At what biaxial strain in the (010) plane does Y3Sc2InN6 (Cm) arrive at a volume per atom of 12.58 Å³, give or take 0.02 Å³? The search below answers this with PBEsol calculations in VASP 6.6.1. Runs are available at -2.25, -1.5, -0.75 and 0 % and at no other settings.

A first calculation at 0 % yields 12.98 Å³.

It is known that stretching a crystal usually gives it more volume. Since the value found so far is too high, the search shifts accordingly to -1.5 %, where the result is 12.71 Å³.

A straight line through the last two runs reaches the target at about -2.22 %. The nearest available setting is -2.25 %, which gives 12.57 Å³.

That is within the tolerance, so the search ends there, after three runs.